Setting the thickness of a film with (11-20) faces for a target minimum direct gap in InHgPSe (R3m)

Which thickness of a film with (11-20) faces brings the minimum direct gap of InHgPSe (R3m) to 0.96 eV, give or take 0.02 eV? Runs with r2SCAN+SOC in the unnamed plane-wave code settle it. All geometries had first been relaxed with HSE06, a different method from the one used here. The available runs cover 6.3, 8.4, 10.5 and 12.6 Å and nothing in between.

A first run at 6.3 Å returns 1.33 eV.
An extreme setting was tried first, and the result was too high. The settings on the far side of it do not exist, so the search turns to 10.5 Å. This run gives 1.05 eV.
That step went the right way but not far enough, so the next run goes further, to 12.6 Å. It gives 0.96 eV.
This result falls inside the tolerance, and the search stops here.